Using WC in Quantum ESPRESSO, we search for the thickness of a hydrogen-capped film with (110) faces at which the minimum direct gap of Si (diamond) comes to 1.384 eV, allowing a deviation of 0.030 eV. A relaxation with PBEsol precedes these calculations and fixes the crystal structures. Our calculations admit no settings other than 5.8, 7.7, 9.6 and 11.5 Å.

A first calculation at 9.6 Å returns 0.941 eV. The result lies below the target. Since a single run does not show the direction, we try 7.7 Å next and obtain 1.101 eV. The last step goes the right way but not far enough, so we move on to 5.8 Å. It gives 1.389 eV. With this value inside the tolerance, the search stops. It takes three runs in all.